From a set of 9 crystals of space group Amm2 that contain oxygen, a crystal with a minimum direct gap of 1.73 eV (tolerance 0.09 eV) is sought. The calculations are carried out with r2SCAN in GPAW, for one candidate at a time.

The volume per atom of each candidate is known from earlier calculations and is listed below.

```
candidate	volume per atom (Å³)
Ca2TaBiO6	21.089
Ba2TiSnO6	13.668
SrHf2SnO6	14.190
MgZn3O4	12.316
CaZn3O4	13.595
RbNbO3	13.897
KNbO3	13.027
CsNbO3	18.099
ScTaPb2O6	13.835
```

Previous results for crystals of space group Amm2 that contain oxygen suggest that the minimum direct gap is mostly larger when the volume per atom is larger, and the candidates are chosen accordingly.

The search begins with Ba2TiSnO6, for which the calculated minimum direct gap is 3.28 eV. With the value too high, MgZn3O4 is chosen next for its smaller volume per atom of 12.316 Å³. The calculation returns 1.77 eV. With this result inside the tolerance, the crystal sought has been found after two runs.